### Selection of crystals that contain niobium by density

This memo describes a search among 13 crystals that contain niobium for one with a density of 8.554 g/cm³, within 0.200 g/cm³. Candidates are calculated one by one with PBEsol in GPAW.

The table below lists the known mean atomic mass for each candidate.

| candidate | structure | mean atomic mass (u) |
|---|---|---|
| NbV3 | P4/mmm | 61.43 |
| Nb4WC2N3 | P-6m2 | 62.15 |
| NbRuO4 | Cmmm | 43.00 |
| ZrNbSiGe | Pmmm | 71.21 |
| Nb3Zn | Pmm2 | 86.02 |
| TaNb2P3 | Cc | 76.61 |
| NbCr4MoC6 | P-6m2 | 39.08 |
| TaNbO4 | Pmmm | 56.31 |
| Nb3Si | Cu3Au type | 76.70 |
| Ta5NbN6 | Pmm2 | 90.14 |
| NbW2MoSi6Ge2 | Pm | 72.53 |
| NaLiTaNbS6 | R3 | 49.61 |
| TiNbAl2 | Amm2 | 48.68 |

Earlier results for crystals that contain niobium show that those with a higher mean atomic mass mostly have a higher density. This guides the choice of the next candidate.

The initial candidate is NbV3, which gives 7.177 g/cm³.

With the result too low, a candidate with a higher mean atomic mass is selected, namely ZrNbSiGe at 71.21 u. It yields 6.968 g/cm³.

Against the expected tendency, ZrNbSiGe gives a result further from the target. The mean atomic mass evidently does not determine the outcome on its own, and the search proceeds. To raise the result, the next crystal has a higher mean atomic mass: Nb3Zn, at 86.02 u. Its calculation gives 8.510 g/cm³.

The search is therefore complete, with this crystal as the result after three runs.